Calculations with PBEsol in GPAW determine the share of Ge replaced by Sb at which the lattice parameter a of Ge (Ia-3) comes to 7.0835 Å, within 0.0070 Å. The choice of setting is restricted to 0, 3.12, 6.25 and 12.5 %.

First run: 6.25 %, with 7.0305 Å. Since the result is too low and the direction is not yet known, a second run at 3.12 % follows, giving 6.9885 Å.

A straight line through the last two runs reaches the target at about 10.2 %. The nearest available setting, 12.5 %, gives 7.0811 Å. This meets the target within the tolerance, and no further runs are needed.

All runs described above, in order of execution:

| share replaced (%) | a (Å) |
|---|---|
| 6.25 | 7.0305 |
| 3.12 | 6.9885 |
| 12.5 | 7.0811 |